This search asks which of 15 crystals of four elements reaches an effective electron mass of 0.52 mₑ, within 0.01 mₑ. We use LDA in FLEUR and calculate one candidate at a time. The structures themselves come from an earlier relaxation with PBEsol, not from the method used for the properties.

Earlier calculations already give the minimum direct gap of each candidate, as listed in the following table.

| candidate | minimum direct gap (eV) |
|---|---|
| ScAl2Ga3N6 (P31m) | 2.8 |
| HfZn2GeO6 (R3) | 3.0 |
| Sr2ZrSnO6 (P4/m) | 3.8 |
| YAl2GaN4 (P-42m) | 2.6 |
| Cs2AlAgF6 (Fm-3m) | 3.2 |
| Cs2TaNbO6 (P4/mmm) | 1.3 |
| ScAl2GaN4 (Cm) | 3.3 |
| LaAlInN3 (P3m1) | 0.6 |
| BaAlGeH (P3m1) | 1.2 |
| CdPbSeS (R3m) | 0.8 |
| MgZnCd2Te4 (P3m1) | 0.8 |
| Mg2HfTiO6 (P4/mmm) | 0.9 |
| NaLaSO (P4/nmm) | 3.1 |
| SiGeSn2O8 (Cmmm) | 1.4 |
| ZnAlInO4 (R3m) | 1.9 |

To choose among the candidates, we relied on a trend seen in earlier results for crystals of four elements: a larger minimum direct gap mostly goes with a larger effective electron mass. The calculation for SiGeSn2O8, the first candidate, gives 0.23 mₑ. The result is below the target. Following the rule of thumb, we turn to a larger minimum direct gap and try ScAl2GaN4 (3.3 eV), which gives 0.52 mₑ. This crystal is therefore the one we set out to find, with 0.52 mₑ as the target, and no further candidates needed checking.